We seek the biaxial strain in the (0001) plane that brings the mean nearest-neighbour distance of La2TiPbO6 (R-3) to 2.1259 Å. The tolerance is 0.0020 Å. Calculations use PBE in VASP. Calculations are available only at 0, +1.2, +2.4 and +3.6 %.

At +1.2 %, the result is 2.1394 Å. The current result is too high. It is known that stretching a crystal usually moves its atoms apart. The search therefore moves to 0 %, which gives 2.1252 Å. This value is close enough to 2.1259 Å. The search is complete after two runs.